# Search among crystals that contain indium for a given effective hole mass

One candidate at a time, PBEsol calculations in VASP 6.6.1 give the effective hole mass of 14 crystals that contain indium, until one reaches 0.648 mₑ within 0.070 mₑ.

Each candidate's band gap, as obtained in earlier calculations, is given in the table.

```
candidate,structure,band gap (eV)
InPO4,Cmmm,1.02
Al2GaIn2Sb5,Imm2,0.31
AlGa3In2AsP5,Cm,0.99
Y6ScInN8,P2/m,0.40
Al5Ga2InN8,Cm,2.68
GaIn2BAs4,I-4,0.44
AlInAg2W4O16,P2,1.87
In2AgF3,P-3m1,0.34
Al3InAsP3,Cm,1.39
Sc2AlInN4,C2/m,1.52
AlIn4As2P3,R3m,0.35
YGa2InN4,P-42m,0.87
Al3InSb2P2,Fmm2,0.43
MgGa2In2CdO8,Pm,1.22
```

Among crystals that contain indium, a larger band gap has mostly gone with a larger effective hole mass in earlier results. The search uses this as a guide.

Al3InAsP3 comes first and gives 0.296 mₑ.

Since the value falls short of the target, Sc2AlInN4 follows, with a larger band gap (1.52 eV) and a result of 0.637 mₑ.

This crystal satisfies the target within tolerance and is the one sought.